### Which biaxial strain in the (001) plane brings the density of CaTiB4C4 (P4/m) to a set value

The question is which biaxial strain in the (001) plane gives CaTiB4C4 (P4/m) a density of 3.41 g/cm³, to within 0.01 g/cm³, and it is answered by PBEsol calculations in GPAW. Calculations are available only at -3, -2, -1 and 0 %, so the answer has to be chosen from among these settings.

We begin at 0 % and obtain 3.28 g/cm³.

As the value we have is too low, we use the fact that stretching a crystal usually lowers its density to decide where to go next. This points to -2 %, for which the calculation gives 3.41 g/cm³.

Since this lies within the tolerance of the target value, we stop here, having made two runs in total.